Tuning the mean nearest-neighbour distance of ZnSnAs2 (I-42d) by share of As replaced by P

This experiment determines, with r2SCAN in the unnamed plane-wave code, the share of As replaced by P at which ZnSnAs2 (I-42d) has a mean nearest-neighbour distance within 0.0040 Å of 2.4363 Å. Calculations can be carried out at the following settings only: 0, 25, 50, 75 and 100 %.

An initial run at 75 % returns 2.4249 Å. This is too low. As the direction is not yet known, a second run is made at 25 %, giving 2.4509 Å. On a linear estimate the target lies at about 53 %. Of the settings available, 50 % is nearest. It gives 2.4366 Å. With this result inside the tolerance, the search is concluded.